The target was a transverse speed of sound of 1.82 km/s, within 0.09 km/s, among 11 crystals that contain potassium. Each candidate was calculated separately with SevenNet-0+D3(BJ) in SevenNet. Before the search, the volume per atom of each candidate was known from earlier calculations. The values were these.

\begin{tabular}{lrr}
\hline
candidate & structure & volume per atom (Å³) \\
\hline
KBr & rock salt & 35.1 \\
Rb2KNb3O9 & P3m1 & 13.7 \\
KLaSn2O6 & P4/mmm & 13.6 \\
K2NiO2 & I4/mmm & 19.7 \\
KNa4LiSb2 & R-3m & 28.6 \\
RbKMnF4 & I4mm & 17.6 \\
RbK3Na4Te4 & P-43m & 38.8 \\
KLaZr2O6 & P4/mmm & 14.4 \\
RbKS & P4/nmm & 33.0 \\
KNa4AuSb2 & R-3m & 27.5 \\
KNa4AgSb2 & R-3m & 27.5 \\
\hline
\end{tabular}

The choice of candidates followed earlier results for crystals that contain potassium, in which a larger volume per atom mostly came with a lower transverse speed of sound.

1. The first candidate was RbKS, with a transverse speed of sound of 1.94 km/s.
2. This was too high, so a crystal with a larger volume per atom came next: KBr, with 35.1 Å³. It gave 1.86 km/s.

This crystal met the tolerance, and the search stopped after two runs.